### Finding the biaxial strain in the (001) plane that gives BaSrTi2O6 (P4/mmm) a chosen mean nearest-neighbour distance

This section searches for the biaxial strain in the (001) plane that gives BaSrTi2O6 (P4/mmm) a mean nearest-neighbour distance of 2.1307 Å, within 0.0020 Å, using rigid-ion Morse in LAMMPS. In this workflow the setting can take the values -1.5, -0.75, 0, +0.75 and +1.5 % and nothing in between.

At 0 %, the first calculation gives 2.1434 Å. The next run uses -1.5 %. It was chosen because the value so far is too high and because stretching a crystal usually moves its atoms apart. The result is 2.1271 Å. The runs at -1.5 % and 0 % fall on either side of the target. At -0.75 %, which lies between them, the result is 2.1367 Å. The workflow stops here and reports that no setting reaches the target. The target of 2.1307 Å lies between the results of the adjacent settings -1.5 % and -0.75 %, and neither is within the tolerance. Of the two, -1.5 % is closer, giving 2.1271 Å. A linear estimate between them suggests about -1.22 %.